I want the strain along [11-20] under uniaxial stress at which Mo2SeS3 (P3m1) has a density of 5.574 g/cm³, to within 0.006 g/cm³. To find it, I run PBE+D3(BJ) calculations in VASP 6.6.1. The settings available to me are 0, +1.2, +2.4 and +3.6 %, and nothing in between.

My first calculation is at +1.2 %, and the result is 5.651 g/cm³. With the value too high, I use the fact that stretching a crystal usually lowers its density and pick +3.6 % next. This gives 5.572 g/cm³. This satisfies the tolerance, so no further run is needed.